Using PBE in VASP 6.6.1, I looked for the biaxial strain in the (001) plane at which the density of ZrHf2NbO8 (Pmm2) equals 8.37 g/cm³ to within 0.02 g/cm³. Only the following settings could be computed: -1.5, -0.75, 0, +0.75 and +1.5 %.

My first run, at 0 %, gives 8.28 g/cm³. So far the value was too low. It is well established that stretching a crystal usually lowers its density, so the next setting to try was -1.5 %, and it gave 8.47 g/cm³. Drawing a straight line through the last two results, I expect the target near -0.71 %. I ran the closest available setting, -0.75 %, and got 8.37 g/cm³. This is within the tolerance, so the search is over.